The question is which biaxial strain in the (11-20) plane brings the minimum direct gap of Na3Sb (P6_3/mmc) to 1.680 eV, within 0.020 eV. Calculations with GLLB-SC in GPAW 26.7.0 answer it. These calculations start from structures relaxed with PBEsol. The set of possible settings is limited to -2.4, -1.2, 0, +1.2 and +2.4 %.

The first run, at -1.2 %, gives 1.978 eV. That is too high. The direction is not yet clear, so a second run follows at -2.4 %. It gives 2.021 eV. The step increased the distance to the target. The search reverses to 0 %, which gives 1.937 eV. The last step helped but fell short. At +2.4 %, further along, the result is 1.675 eV. The result lies within the tolerance. No further runs are needed.